The aim is to find the biaxial strain in the (110) plane that brings the minimum optical phonon frequency of SiO2 (I-42d) to 101.60 cm⁻¹, within 2.00 cm⁻¹. We answer this with r2SCAN in the unnamed code. The available settings are limited to 0, +1.5, +3 and +4.5 %.

The search begins at 0 %, which gives 141.58 cm⁻¹. The result at the extreme setting exceeds the target, which leaves settings on a single side. Of these, +3 % is the next to run, and it returns 114.48 cm⁻¹. From a straight line through the two most recent runs, the target lies at roughly +4.4 %. At +4.5 %, the closest available setting, we find 100.45 cm⁻¹. This value is within the tolerance, which ends the search.